Among 15 crystals that contain arsenic, one with a minimum direct gap of 1.491 eV, within 0.060 eV, is sought. Candidates are calculated one at a time with G0W0@PBE in VASP. Before these calculations, the structures were relaxed with PBEsol.

The table gives the known mean atomic mass of each candidate.

```
candidate   structure  mean atomic mass (u)
LiBeAs         P4/nmm                  30.3
AlGaAsP            Pm                  50.7
KZnAs           P-6m2                  59.8
FeAsCl         Pmn2_1                  55.4
Ga5InAs3P3         Cm                  65.1
Al4As3P         P-43m                  45.5
CaBe2As2        P-3m1                  41.6
BaCdAsF        P4/nmm                  85.9
In3AsP2         I-4m2                  80.2
Al2BAs3          P3m1                  48.3
GaAs             R-3m                  72.3
Al4Sb3As         P3m1                  68.5
Al4SbAs2P        Pmm2                  51.3
Al3AsP2          P3m1                  36.3
Al3SbAs2        I-4m2                  58.8
```

The choice is guided by earlier results for crystals that contain arsenic, in which the minimum direct gap is mostly smaller where the mean atomic mass is higher.

1. First, FeAsCl is calculated, giving 0.523 eV.
2. Since the result is too low, Al3AsP2 is taken next, with its lower mean atomic mass of 36.3 u. It gives 3.267 eV.
3. Drawn through the last two results, a straight line meets the target at a mean atomic mass of about 48.7 u. Nearest among those left is Al2BAs3, at 48.3 u. It yields 1.053 eV.
4. A straight line through the two latest results suggests a mean atomic mass near 45.9 u. The remaining crystal closest to it is Al4As3P (45.5 u), with a result of 1.888 eV.

No untried candidate has a mean atomic mass between 45.5 u and 48.3 u, the interval indicated by the results and by the rule guiding the search. The search therefore stops, with the 1.888 eV of Al4As3P as the nearest result.